A worked search: electron affinity across films that contain thallium

We have 11 films that contain thallium. We want one with an electron affinity of 3.829 eV, give or take 0.100 eV. Each candidate is calculated in turn, using PBE in VASP.

We already know the band gap of every candidate from earlier calculations. Here they are.

| candidate | crystal structure | film | band gap (eV) |
|---|---|---|---|
| Tl6TeO6(0001) | R-3 | 7.5 Å | 1.821 |
| AlTlAsP(010) | Pm | 6.2 Å | 0.625 |
| CsTlBrCl(110) | P4mm | 6.9 Å | 3.652 |
| VTlC2(11-20) | R3m | 3.5 Å | 0.267 |
| CsTlICl(110) | P4mm | 3.5 Å | 2.889 |
| Cs2RbTlI4(11-20) | – | 11 Å, Tl at the surface | 3.491 |
| TlBiSe2(11-20) | R-3m | 4.3 Å | 1.617 |
| TiTl2As2S6(10-10) | P-3 | 5.7 Å | 0.952 |
| TlI(001) | rock salt | 10.7 Å | 2.443 |
| Tl2AsP(110) | – | 9 Å, P at the surface | 0.340 |
| RbTlSnF6(11-20) | P3m1 | 6.2 Å | 4.824 |

For films that contain thallium, past results show a trend. When the band gap is larger, the electron affinity is mostly smaller. We let this guide the search.

First up: RbTlSnF6(11-20). We get an electron affinity of 1.992 eV. Since the value is too low, a crystal with a smaller band gap is chosen next. This is TlI(001), with 2.443 eV, and it gives 2.940 eV. With the result below the target, the search moved to TlBiSe2(11-20), whose band gap is smaller at 1.617 eV, and obtained 3.289 eV. A linear estimate from the last two results points to a band gap near 0.339 eV. The closest remaining candidate is Tl2AsP(110), with 0.340 eV. Its result is 4.564 eV. Draw a straight line through the last two results. It puts the target at a band gap of about 1.076 eV. Of the candidates left, TiTl2As2S6(10-10) comes nearest, at 0.952 eV. It gives 3.921 eV. We have found the crystal we were looking for. The search is over.